Here we search for the biaxial strain in the (100) plane that gives GeO2 (rutile) a volume per atom of 9.603 Å³, within 0.010 Å³, using PBEsol in Quantum ESPRESSO. The choice is limited to -1, 0, +1 and +2 %, the only settings at which runs can be made.

We start at 0 % and get 9.440 Å³.

Because stretching a crystal usually gives it more volume, a value that is too low points to +2 %. That run gives 9.607 Å³. The result is within the tolerance, so no more runs are needed. The search took two runs.